I looked for one of 14 crystals of space group P4/mmm with a transverse speed of sound of 2.40 km/s within 0.10 km/s, calculating the candidates one by one with MACE-MPA-0 in MACE 0.3.16. Earlier calculations already give us the volume per atom for every candidate, listed here:

```
candidate   volume per atom (Å³)
Mg2AgAu                    18.17
MnGe3TeSe3                 23.04
MgNbC2                     11.38
K6BiAs                     37.04
GeSnPb2Se4                 27.93
BaGe2PbO6                  12.31
FeCo2Ni                    11.26
CdSnSeS                    24.38
Co2Ni9Pt                   11.40
Y2ScAlO6                   11.63
Ba2TiNbO6                  13.79
FePdPt2                    14.90
K2TaSbO6                   13.05
Ba2TiTaO6                  13.82
```

Earlier results for crystals of space group P4/mmm show that those with a larger volume per atom mostly have a lower transverse speed of sound, and I used that to guide the choice. For CdSnSeS, the first candidate, the transverse speed of sound came out as 1.86 km/s. The value falls short, which calls for a smaller volume per atom. Mg2AgAu, with 18.17 Å³, gave 1.78 km/s. The result for Mg2AgAu moved away from the target, against the rule of thumb, so the volume per atom is clearly not all that counts. Being below the target, this pointed towards a smaller volume per atom, so I took Ba2TiNbO6 next, with a volume per atom of 13.79 Å³, and got 3.77 km/s. Going by a straight line through the last two results, the target should lie at a volume per atom near 16.81 Å³. I chose FePdPt2 (14.90 Å³), the closest of those not yet tried, and got 2.45 km/s. So this is the crystal in question, and the search ended after four runs.